### Determination of the biaxial strain in the (110) plane at which TiCo2Ir (P4/mmm) reaches a specified strain normal to the plane

The following runs, performed with r2SCAN in VASP 6.6.1, seek the biaxial strain in the (110) plane that brings the strain normal to the plane of TiCo2Ir (P4/mmm) to 0.681 %, with a tolerance of 0.060 %. Calculations are available only at the following settings: -1, -0.5, +0.5 and +1 %.

The first run, at +0.5 %, gives -0.304 %. So far the result is too low. It is known that a crystal that is stretched in a plane usually gets thinner across it. The search therefore moves to -0.5 %, which yields 0.316 %.

From the last two runs, a linear estimate puts the target at about -1.09 %. Of the settings available, -1 % lies closest, and there the result is 0.647 %. The deviation from the target is within the tolerance, and the search stops here.

For reference, all runs are summarised below in chronological order.

```
strain (%)  normal strain (%)
0.5                    -0.304
-0.5                    0.316
-1                      0.647
```